A target density of 4.17 g/cm³ for Ti3VO8 (C2/m), within 0.20 g/cm³, is approached by varying the share of Ti replaced by Hf, with each run computed using PET-OMat-S in UPET. No settings other than 0, 33.3, 66.7 and 100 % were available for the calculations.

A value of 5.65 g/cm³ results from the initial calculation at 33.3 %. This exceeds the target, and with only one run available the direction of change is unknown. A run at 66.7 % gives 6.97 g/cm³. As the value moved away from the target, the search is turned around, and the next run at 0 % yields 4.21 g/cm³. The target of 4.17 g/cm³ is thus met within the tolerance, and no further runs were required.